Bulk modulus across crystals that contain lithium: finding a match to the target

Out of 8 crystals that contain lithium, which one has a bulk modulus of 103.0 GPa within 4.0 GPa? Candidates are calculated one at a time with MACE-MPA-0 in MACE to answer this.

From earlier calculations, the mean nearest-neighbour distance of each candidate is already known:

```
candidate,structure,mean nearest-neighbour distance (Å)
Li2CeYSe4,C2/m,2.802
LiGaSiO4,C2/m,1.748
Li3TlTe3,Pm-3m,3.033
SrLiIn3P4,P-43m,2.586
NaLiCo2O4,P2/m,2.027
Li2TaSbO6,R-3,2.000
RbLiTi4O8,F-43m,2.064
Li2GaInO4,P2/m,2.110
```

In earlier results for crystals that contain lithium, those with a larger mean nearest-neighbour distance have mostly had a lower bulk modulus, and this guides the choice here.

For the first candidate, SrLiIn3P4, the calculated bulk modulus is 53.5 GPa. As the result lies below the target, the search continues with Li2GaInO4, where the mean nearest-neighbour distance is smaller at 2.110 Å, and obtains 106.8 GPa. Since this meets the target value 103.0 GPa, the search is finished.